To find the pressure that brings the lattice parameter a of Ge3SnTe2S2 (P4/mmm) to 4.125 Å (within 0.002 Å), I ran a series of r2SCAN calculations in VASP 6.6.1. My runs are limited to 0, 0.5, 1, 1.5 and 2 GPa, with nothing in between.

I started at 0 GPa and got 4.147 Å. At this point the value is too high. Since pressure usually shortens the lattice parameters, I moved to 1 GPa, which gave 4.125 Å. That is within the tolerance, so I stopped there.